Finding the biaxial strain in the (010) plane that gives Ba3B2As4 (P2_12_12_1) a chosen in-plane stress

The task is to find the biaxial strain in the (010) plane at which Ba3B2As4 (P2_12_12_1) has an in-plane stress of -0.7 GPa. A deviation of 0.1 GPa is allowed. Each run uses SevenNet-l3i5+D3(BJ) in SevenNet. Only a fixed set of settings is available. These are -2, -1, +1 and +2 %.

We begin with +1 %. This gives 0.4 GPa.

So far the result is too high. Since more stretching needs more tensile stress, we move to -1 %. The result is -0.4 GPa.

By a straight line through the last two points, the target lies at about -1.7 %. We run at -2 %, the nearest setting. This gives -0.7 GPa.

This value is close enough to the target. No further runs are needed.